Calculations with SevenNet-l3i5 in SevenNet, done for one candidate at a time, are used to find which of 15 nitrogen-doped crystals has a substitution energy of 4.100 eV, within 0.200 eV. Listed below is the change in volume per atom for each candidate, as found in earlier calculations.

```
candidate   crystal structure                                                               defect  change in volume (%)
Sc2GaInO6                  Cm                                            N-doped, cell of 30 atoms                 0.046
ZnGaTlO4                  R3m                                            N-doped, cell of 28 atoms                 0.251
MgSn2Se2S               P-3m1                                            N-doped, cell of 24 atoms                −0.150
Hf3Ta3BC5                  Cm                                            N-doped, cell of 36 atoms                −0.144
MgAl2O4                   R3m                                            N-doped, cell of 28 atoms                 0.943
Si5GeC6                  P3m1                                            N-doped, cell of 48 atoms                −0.207
Si7Ge                    R-3m  N-doped, +0.8% biaxial strain in the (0001) plane, cell of 32 atoms                −2.390
La3AlO                  Pm-3m                                            N-doped, cell of 40 atoms                 0.690
LuGaIn2O6                  R3                                            N-doped, cell of 40 atoms                 0.412
Si3SnC4                  P3m1                                            N-doped, cell of 32 atoms                −0.466
TaC                 rock salt                                            N-doped, cell of 32 atoms                −0.244
Mg2Zn2Se3S               P3m1                                            N-doped, cell of 32 atoms                −2.296
GaInCdO4                 Imma                                            N-doped, cell of 28 atoms                 0.553
SrCa2Cu3O6               Cmmm                                            N-doped, cell of 24 atoms                 0.295
BaSrTi2O6                I4mm                                            N-doped, cell of 40 atoms                −0.294
```

Earlier results for nitrogen-doped crystals show that those with a larger change in volume per atom mostly also have a higher substitution energy. This guides the choice of candidates.

The first candidate is N-doped LuGaIn2O6, with a substitution energy of 4.453 eV. The next candidate, N-doped SrCa2Cu3O6, has a smaller change in volume per atom (0.295 %), as the last result was too high. It gives 4.082 eV. With this crystal found, the search is complete after two runs.